We want the maximum zone-centre phonon frequency without LO shift of AlN (wurtzite) at 721.8 cm⁻¹, within 0.9 cm⁻¹, and need the biaxial strain in the (0001) plane that gets us there. Method: PBEsol, program: VASP. The available settings are limited to -0.75, 0, +0.75 and +1.5 %, and the answer must be sought among these.

At 0 % the first run comes out at 715.3 cm⁻¹.

That is too low, and one run doesn't show which way to go, so we tried +0.75 % next. It gives 709.2 cm⁻¹.

The linear estimate says about -0.80 %. We ran the nearest available setting, -0.75 %, and got 721.6 cm⁻¹.

That is within the tolerance, so the search stops here after three runs.

The table below collects the runs above, oldest first.

\begin{tabular}{lr}
\hline
strain (\%) & max. phonon at Γ, no LO shift (cm⁻¹) \\
\hline
0 & 715.3 \\
0.75 & 709.2 \\
-0.75 & 721.6 \\
\hline
\end{tabular}